Calculations with PBEsol in GPAW are used to find the shear strain between [110] and [001] at which the band gap of GaAs (zinc blende) equals 0.325 eV within 0.009 eV. The available settings are 0, +1.5, +3 and +4.5 %. No other setting can be run.

The first run, at 0 %, gives 0.379 eV.

The first run used the setting at one end of the range, and its result was too high. Only settings on one side remain, so the next run used +3 %, which gave 0.261 eV.

A linear estimate puts the target at roughly +1.4 %, so the next run is at +1.5 %, the closest setting. It gives 0.319 eV.

Since the result is within the tolerance, the search ends.